# Share of P replaced by As as a route to a target Debye temperature in Al3GaB2P6 (Cm)

The question here is the share of P replaced by As at which Al3GaB2P6 (Cm) attains a Debye temperature of 549 K, within 7 K, and it is answered by calculations with PET-OMat-S in UPET 0.3.1. Runs could be performed at 16.7, 66.7, 83.3 and 100 % and at no other settings.

At 100 %, the first run yields 412 K. With the first run placed at the extreme end of the range and its result too low, the search could only move in one direction. 83.3 % was therefore tried next, giving 429 K. The last step went the right way but not far enough, so the next run is at 66.7 %, further on. It gives 447 K. Further along, at 16.7 %, the value becomes 548 K, the previous step having been too short. The result falls within the tolerance, which concluded the search.